Which share of Co replaced by Pd gives Co4N (Pm-3m) a volume per atom of 13.1 Å³? A deviation of up to 0.2 Å³ is accepted. The volume per atom is calculated with PET-OMat-S in UPET. Only 0, 37.5, 50, 75 and 100 % are open to calculation.

Start at 100 %. This gives 14.0 Å³. The value from the first run is too high. That run used an extreme setting, so every remaining setting lies on one side. We try 50 % next and get 12.1 Å³. By a linear estimate, the target lies at about 76 %. The closest available setting is 75 %, and it gives 13.1 Å³. That is within the tolerance, so no further run is needed. Total: three runs.

Below is every run so far, listed in order of execution.

```
share replaced (%),volume per atom (Å³)
100,14.0
50,12.1
75,13.1
```